### Finding the biaxial strain in the (110) plane that gives CdGeP2 (I-42d) the wanted density

The question is at which biaxial strain in the (110) plane the density of CdGeP2 (I-42d) reaches 4.470 g/cm³, within 0.007 g/cm³. I answer it with MACE-MPA-0 calculations in MACE 0.3.16. Runs are available only at -3, -2, -1 and 0 %.

A first calculation at −3 % yields 4.560 g/cm³. The value so far is too high. Since stretching a crystal usually lowers its density, I moved to −2 %, which gave 4.514 g/cm³. The straight line through the last two results meets the target at about −1.0 %. At −1 %, the closest setting, the result is 4.467 g/cm³. This is close enough to the target of 4.470 g/cm³, and the search ends after three runs.